Calculations with AM05, run in ABINIT, are made one candidate at a time to find which of 13 crystals of space group R-3m reaches a band gap of 0.47 eV, within 0.08 eV. The crystal structures had been relaxed with r2SCAN before these calculations.

The candidates and their known values of the mean atomic mass are given below.

| candidate | mean atomic mass (u) |
|---|---|
| Ba2NCl | 81.0 |
| Ca2NCl | 32.4 |
| ZnSnN2 | 53.0 |
| TlSbS2 | 97.6 |
| YTlS2 | 89.4 |
| ZnSiN2 | 30.4 |
| NbW | 138.4 |
| MgTiN2 | 25.0 |
| MgHfN2 | 57.7 |
| TlBiS2 | 119.4 |
| TlAsS2 | 85.9 |
| ZnGeN2 | 41.5 |
| MgZrN2 | 35.9 |

Among crystals of space group R-3m, a higher mean atomic mass mostly goes with a smaller band gap, according to earlier results. The search uses this to choose the next candidate. The first candidate is NbW, and its band gap comes out as 0.00 eV. The result lies below the target. The next candidate therefore has a lower mean atomic mass: TlBiS2, at 119.4 u, which gives 0.46 eV. With this result, the search has found its crystal after two runs.